Using RPBE in VASP, we calculate the density of 11 crystals that contain copper one by one until one reaches 6.59 g/cm³ within 0.40 g/cm³. The mean atomic mass of each candidate is already known:

```
candidate          mean atomic mass (u)
Al2Cu (P4/mmm)                     39.2
ZrCu (rock salt)                   77.4
Cu2O (Pn-3m)                       47.7
ZnCu (CsCl type)                   64.5
CuPd (CsCl type)                   85.0
CuO (rock salt)                    39.8
Cu3SbS4 (I-42m)                    55.1
CuCl (wurtzite)                    49.5
Ta3Cu (I4/mmm)                    151.6
SrCu2As2 (I4/mmm)                  72.9
CuAu (R-3m)                       130.3
```

For crystals that contain copper, earlier results link a higher mean atomic mass mostly to a higher density. The next candidate is chosen accordingly.

We start with CuCl. Its density comes out as 3.85 g/cm³.

This is too low, so next is a crystal with a higher mean atomic mass: ZrCu, with 77.4 u. It gives 6.45 g/cm³.

That matches the target of 6.59 g/cm³, so this crystal is the one sought. The search ends after two runs.